Among 13 crystals that contain vanadium, we look for one with an elastic constant C11 of 225.9 GPa, within 10.0 GPa. The elastic constant C11 is calculated with PET-OMat-S using UPET, for one candidate after another. For each candidate, the volume per atom is known from earlier calculations:

```
candidate	structure	volume per atom (Å³)
ZrVRuN3	P-6	10.842
VCrCl2F6	Fm-3m	13.243
VFeGe	P-62m	13.198
Ta3VN2	P3m1	12.847
V3Pd	Cu3Au type	14.023
VGeO4	I4_1md	10.011
LaVZn2	P4/mmm	19.939
Ba2VPO6	P4/mmm	12.735
Ti2Nb2VN5	I4mm	10.140
VCrTe3	R-3	24.658
V3CrTe6	R-3	24.947
NbVSiN	R3m	12.828
VRuSb	half-Heusler	18.381
```

Since earlier results for crystals that contain vanadium show that a larger volume per atom mostly goes with a lower elastic constant C11, we can use the volume per atom to guide the choice.

First we calculate VCrTe3 and obtain 78.2 GPa. As the value falls short of the target, a crystal with a smaller volume per atom is chosen next. This is VRuSb, at 18.381 Å³, and the result is 214.7 GPa. That is too low, so the next candidate should have a smaller volume per atom: V3Pd, at 14.023 Å³. It gives 155.2 GPa. The rule of thumb does not hold for V3Pd, whose result lies further from the target. Clearly more than the volume per atom counts here, and we continue. As the value falls short of the target, a crystal with a smaller volume per atom is chosen next. This is ZrVRuN3, at 10.842 Å³, and the result is 306.3 GPa. Joining the last two results with a straight line points to a volume per atom near 12.535 Å³. The closest remaining candidate is Ba2VPO6, at 12.735 Å³, which yields 222.9 GPa. Since the result lies within the tolerance of the target, this is the crystal we were searching for.